Screening crystals of three elements by density

We look for a density of 5.21 g/cm³, within 0.20 g/cm³, among 10 crystals of three elements, calculating one candidate at a time with PBE+D3(BJ) in VASP. Each candidate's mean atomic mass is already available:

```json
[
  {"candidate": "Ru2Br3Cl3", "structure": "Pm", "mean atomic mass (u)": 69},
  {"candidate": "Pt2TeSe3", "structure": "P-3m1", "mean atomic mass (u)": 126},
  {"candidate": "LiBiI4", "structure": "C2/m", "mean atomic mass (u)": 121},
  {"candidate": "CdGeP2", "structure": "R3m", "mean atomic mass (u)": 62},
  {"candidate": "Hf2SeS3", "structure": "Cm", "mean atomic mass (u)": 89},
  {"candidate": "In2Te2S", "structure": "R-3m", "mean atomic mass (u)": 103},
  {"candidate": "Mg2BiTe2", "structure": "P6_3/mmc", "mean atomic mass (u)": 103},
  {"candidate": "TiTaSe4", "structure": "P-3m1", "mean atomic mass (u)": 91},
  {"candidate": "TaAsI", "structure": "P-6m2", "mean atomic mass (u)": 128},
  {"candidate": "Bi2Te2Se", "structure": "C2/m", "mean atomic mass (u)": 150}
]
```

For crystals of three elements, earlier results suggest that the density is mostly higher when the mean atomic mass is higher. We let this guide the search. The first candidate is Pt2TeSe3, with a density of 10.06 g/cm³. That is too high, so the next crystal should have a lower mean atomic mass: CdGeP2, with 62 u. It gives 4.47 g/cm³. A straight line through the last two results puts the target at a mean atomic mass of about 70 u. Of the crystals left, Ru2Br3Cl3 (69 u) comes nearest, and it gives 4.68 g/cm³. The last two results give a linear estimate of about 87 u for the mean atomic mass. Of the remaining crystals, Hf2SeS3, at 89 u, is nearest, and it gives 6.62 g/cm³. After four runs, we stop. The results and the search rule point to a mean atomic mass between 69 u and 89 u for the wanted crystal. No candidate left untried has a value there. The nearest we found was 4.68 g/cm³, for Ru2Br3Cl3.